**Finding the biaxial strain in the (0001) plane at which BN (P6_3/mmc) reaches a given volume per atom**

At which biaxial strain in the (0001) plane does BN (P6_3/mmc) have a volume per atom of 9.06 Å³, within 0.05 Å³? The calculations below, done with GFN1-xTB in tblite, answer this. We can only run the calculations at -4.5, -3, -1.5 and 0 %.

The first setting is 0 %. The result is 9.19 Å³.

The value so far is too high. Since stretching a crystal usually gives it more volume, the next run was −1.5 %, which gave 8.95 Å³. The search ends without a setting inside the tolerance. −1.5 % and 0 % are neighbours, and 9.06 Å³ falls between their results, yet both miss it. −1.5 % comes closest with 8.95 Å³. Interpolating linearly between the two gives about −0.8 % for 9.06 Å³.